**Finding a target maximum zone-centre phonon frequency without LO shift among crystals that contain barium**

The runs below search 13 crystals that contain barium for one whose maximum zone-centre phonon frequency without LO shift is 293.77 cm⁻¹, allowing 7.00 cm⁻¹ either way. Each run covers one candidate and uses rev-vdW-DF2 in CP2K.

The table below lists the mean atomic mass of each candidate, which was known before the search began.

\begin{tabular}{lrr}
\hline
candidate & structure & mean atomic mass (u) \\
\hline
BaSe3 & Cmcm & 93.6 \\
BaPd2P2 & P4/mmm & 82.4 \\
Ba3Te2Se & P-6m2 & 124.4 \\
Ba2TlPCl2 & P-6m2 & 96.8 \\
Ba2Bi2Se5 & P-3m1 & 120.8 \\
BaPbAsI & Pmm2 & 136.6 \\
BaSe3 & C2/m & 93.6 \\
BaAlGe & P-6m2 & 79.0 \\
BaSn5 & P6/mmm & 121.8 \\
BaSe3 & P4/mbm & 93.6 \\
BaPd2Sb2 & P4/mmm & 118.7 \\
BaTe & rock salt & 132.5 \\
K3BaSe2Cl & P4/mmm & 64.0 \\
\hline
\end{tabular}

Within crystals that contain barium, previous results show an opposite trend between the two properties: as the mean atomic mass increases, the maximum zone-centre phonon frequency without LO shift mostly decreases. The next candidate is chosen with this in mind.

BaAlGe is calculated first, with a result of 326.89 cm⁻¹.

The last result is too high, so a crystal with a higher mean atomic mass is next: BaSe3 (Cmcm), whose mean atomic mass is 93.6 u. It gives 252.17 cm⁻¹.

By a linear estimate from the last two results, the target corresponds to a mean atomic mass near 85.5 u. The closest remaining candidate is BaPd2P2 (82.4 u), which yields 297.05 cm⁻¹.

This is the crystal that was looked for, found after three runs.